Calculations with VASP at the PBE+U level were carried out candidate by candidate to find which of 10 crystals of three elements has a band gap on the k-point mesh of 0.63 eV within 0.08 eV. Gaps under 0.1 eV are given as zero.

From earlier calculations, the volume per atom is available for all candidates. These values are listed below.

| candidate | volume per atom (Å³) |
|---|---|
| AlCo2F9 (C2) | 13.39 |
| GdCo6Si6 (P6/mmm) | 12.49 |
| Fe5SbO8 (C2) | 12.06 |
| Gd3MgNi14 (R3m) | 13.92 |
| YNiF6 (P4_2/mcm) | 12.24 |
| NiAgF4 (P2_1/c) | 13.15 |
| Gd2Mn12Co5 (R-3m) | 13.30 |
| GdNiPb (Pnma) | 21.93 |
| CrCd2O4 (Pbam) | 12.12 |
| NiTeO3 (Pnma) | 11.96 |

For crystals of three elements, earlier results indicate that the band gap on the k-point mesh is mostly smaller where the volume per atom is larger. We use this to guide the choice.

The search starts with Gd3MgNi14, which yields a band gap on the k-point mesh of 0.00 eV. Being too low, this led us to a candidate with a smaller volume per atom, namely CrCd2O4 (12.12 Å³), for which the calculation gives 0.60 eV. With this result, the search has found the crystal it was looking for, after two runs.